This section determines the share of Ni replaced by Co that gives FeNi3 (Cu3Au type) a formation energy of 0.00 eV/atom, within 0.01 eV/atom, from PET-OMat-S calculations in UPET 0.3.1. The available settings are limited to 0, 33.3, 66.7 and 100 %.

A first run at 33.3 % gives a value of -0.06 eV/atom. The result lies below the target, so we probe 66.7 % to see which way the value moves. This run gives -0.03 eV/atom. The direction is right but the step too small, so the next run uses 100 % and gives 0.01 eV/atom. We reach the target at 100 % with 0.01 eV/atom, using three runs altogether.